Screening crystals that contain indium by maximum zone-centre phonon frequency without LO shift

Which of 12 crystals that contain indium attains a maximum zone-centre phonon frequency without LO shift of 303 cm⁻¹, within a tolerance of 10 cm⁻¹? Candidates are calculated in turn, at the PBEsol level in VASP 6.6.1. The bulk modulus of every candidate is already known from previous calculations. The values are as follows.

| candidate | structure | bulk modulus (GPa) |
|---|---|---|
| GaIn4Sb5 | Imm2 | 44 |
| In3SbP2 | P3m1 | 56 |
| AlGaInP3 | Cm | 79 |
| In5As2P3 | R3m | 61 |
| LiInS2 | I4_1/amd | 54 |
| ScInNi2 | Heusler | 135 |
| InN | wurtzite | 135 |
| LiInPt2 | P4/mmm | 153 |
| Al2Ga2InAs5 | Imm2 | 67 |
| AlIn3As4 | I-42m | 60 |
| Ga2InN3 | P3m1 | 163 |
| In4SbAs3 | I-42m | 52 |

Earlier results for crystals that contain indium show that those with a higher bulk modulus mostly have a higher maximum zone-centre phonon frequency without LO shift, and this guides the choice of candidate.

1. We begin with In5As2P3, which gives 323 cm⁻¹.
2. As the result exceeds the target, the next candidate should have a lower bulk modulus. LiInS2, with 54 GPa, yields 307 cm⁻¹.

This crystal therefore meets the requirement, and the search is complete.